We look among 8 sheets that contain vanadium for a net spin moment per atom of 0.178 μB within 0.030 μB, calculating one candidate after another with rev-vdW-DF2 in VASP 6.6.1.

From earlier calculations, the candidates have the following densities of states near the Fermi level.

```
candidate,form,DOS within 0.2 eV of the Fermi level (states/eV per atom)
VClO,single layer,0.789
VCl3,2 layers,0.974
VFe2Se4,2 layers,0.678
HfVTe4,single layer,0.547
VSnSe4,2 layers,0.443
VS2,2 layers,0.495
VFeBr6,2 layers,1.468
VSnSe2S2,single layer,0.457
```

Guide: for sheets that contain vanadium, earlier results show a larger net spin moment per atom mostly where the density of states near the Fermi level is higher.

For VS2, tried first, the net spin moment per atom comes out at 0.276 μB. To come down, the search turns to a lower density of states near the Fermi level: VSnSe4 (density of states near the Fermi level 0.443 states/eV per atom) yields 0.054 μB. The result is too low. VSnSe2S2, with the higher density of states near the Fermi level of 0.457 states/eV per atom, follows and gives 0.125 μB. The search closes without a find. Between 0.457 states/eV per atom and 0.495 states/eV per atom, where the results and the guiding rule put the density of states near the Fermi level of the wanted crystal, there is no untried candidate. Of all results, the one for VSnSe2S2 came closest, at 0.125 μB.